To find which of 11 crystals that contain aluminium reaches a mean nearest-neighbour distance of 2.1963 Å within 0.0200 Å, calculations with LDA in SIESTA are made candidate by candidate. Already known for each candidate is the mean atomic mass, given in the following table.

| candidate | structure | mean atomic mass (u) |
|---|---|---|
| AlB7As8 | Imm2 | 44 |
| AlIn2As3 | I-4m2 | 80 |
| Al3B2As3P2 | R3m | 39 |
| Al3AsP2 | I-4m2 | 36 |
| AlSbP2 | R3m | 53 |
| Ti3V3Al2C4 | P-3m1 | 33 |
| Al2In3Sb3As2 | Imm2 | 91 |
| AlPd | CsCl type | 67 |
| AlGa2InSb4 | Cm | 96 |
| AlGaAsN | P3m1 | 46 |
| Hf3AlN | Cmcm | 115 |

For crystals that contain aluminium, earlier results indicate that the mean nearest-neighbour distance is mostly larger where the mean atomic mass is higher. The search uses this as a guide.

1. First comes Al2In3Sb3As2, with a mean nearest-neighbour distance of 2.6353 Å.
2. Next, because the value is too high, comes Al3B2As3P2, whose mean atomic mass of 39 u is lower. Its result is 2.1871 Å.

The crystal thus meets the target within the tolerance, and the search ended.